This memo tracks a search: for Ni8Si7Ge (Pm), what biaxial strain in the (100) plane brings the strain normal to the plane to −0.9 % within 0.2 %? Each run uses PBEsol in VASP. For this study, runs are limited to -2, -1, +1 and +2 %, with nothing in between.

Starting point: +2 %, which gives −2.1 %. So far the result is too low. We know that a crystal that is stretched in a plane usually gets thinner across it, so that points to +1 % as the next setting. It gives −1.0 %. Good enough: it is inside the tolerance band around −0.9 %, so no further runs are needed.